Which of 9 crystals that contain tungsten has a density of 14.00 g/cm³, to within 0.30 g/cm³? We calculate the density with PBEsol in VASP 6.6.1, one candidate at a time.

For every candidate the mean atomic mass is known beforehand, and we list it below.

\begin{tabular}{lr}
\hline
candidate & mean atomic mass (u) \\
\hline
NbW2Mo (C2/m) & 139.13 \\
MgWSe4 (P2/c) & 87.34 \\
ZrHfW2O8 (P2/m) & 63.78 \\
Ba2NiWO6 (Fm-3m) & 61.32 \\
TaW2N3 (P-6m2) & 98.44 \\
TaWCN (Pmm2) & 97.70 \\
Ta2NbWO8 (Pmmm) & 63.89 \\
MnFeW4B4 (P4/m) & 88.94 \\
TiCuPtW (P4mm) & 122.58 \\
\hline
\end{tabular}

Among crystals that contain tungsten, a higher mean atomic mass has mostly gone together with a higher density in earlier results, and this guides our choice. First we calculate TaWCN and find 15.44 g/cm³. Since we are above the target, we choose a crystal with a lower mean atomic mass. MgWSe4, at 87.34 u, gives 6.28 g/cm³. Since we are below the target, we choose a crystal with a higher mean atomic mass. MnFeW4B4, at 88.94 u, gives 14.27 g/cm³. The search is finished, since this crystal comes close enough to 14.00 g/cm³. It took three runs.